# Pressure as a control on the lattice parameter c of Cu2SbBr (P3m1)

The task: find the pressure at which Cu2SbBr (P3m1) has a lattice parameter c of 20.14 Å, within 0.02 Å. We calculate with PBE+D3(BJ) in VASP. We restrict the search to 0, 0.5, 1 and 2 GPa, since these are the only settings at which a run is possible.

We begin at 2 GPa, which gives 19.83 Å. So far the result is too low. We know that pressure usually shortens the lattice parameters. This points us to 0.5 GPa, and the run there gives 20.03 Å. A linear estimate from the last two runs points to about -0.32 GPa. We run at 0 GPa, the closest setting we have, and get 20.13 Å. With this value inside the tolerance, the search is complete after three runs.